Among 8 crystals that contain magnesium, we look for a band gap of 1.3 eV, within 0.1 eV. Calculations with RPBE in ABINIT test the candidates one after another. The geometry was not relaxed here. That step used PBEsol beforehand. We already have the mean atomic mass for all candidates:

```
candidate   structure  mean atomic mass (u)
Mg2SiS4        spinel                 29.28
MgCd3TeSe3       P3m1                 90.76
MgZnSi2N4          Pc                 25.24
MgSiP2          I-42d                 28.58
Mg2SiO4        spinel                 20.10
Mg2ZnCdO4      P4/mmm                 36.30
MgSc4ZnS8       F-43m                 37.57
MgBi          WC type                116.64
```

For crystals that contain magnesium, earlier results help. When the mean atomic mass is higher, the band gap is mostly smaller. The choice follows this trend.

The search begins with MgSc4ZnS8. It gives 1.1 eV.

That is too low. So a crystal with a lower mean atomic mass comes next: Mg2ZnCdO4, whose mean atomic mass is 36.30 u. It gives 0.3 eV.

For Mg2ZnCdO4, the value went the wrong way. So mean atomic mass alone does not decide the result. We continue. To bring the value up, Mg2SiO4 is chosen for its lower mean atomic mass (20.10 u). Result: 5.2 eV.

The linear estimate is a mean atomic mass of about 32.99 u. Nearest among the rest is Mg2SiS4, with 29.28 u. Its result is 1.3 eV.

That is close enough to 1.3 eV. The search ends after four runs.